Locating the strain along [0001] under uniaxial stress that sets the volume per atom of CdS (wurtzite)

Calculations with Stillinger-Weber in LAMMPS 22 Jul 2025 were used to find the strain along [0001] under uniaxial stress at which CdS (wurtzite) has a volume per atom of 24.94 Å³, within 0.04 Å³. The accessible settings are restricted to -2.4, -1.2, 0, +1.2 and +2.4 %.

At 0 %, the first calculation gave 24.83 Å³. So far the result is too low. It is known that stretching a crystal usually gives it more volume. The search therefore moves to +1.2 %. There the value is 25.01 Å³. The search ends without a suitable setting. The neighbouring settings 0 % and +1.2 % bracket the target of 24.94 Å³. Both results lie outside the tolerance. The nearer result is 25.01 Å³, obtained at +1.2 %. Linear interpolation places the target at about +0.7 %.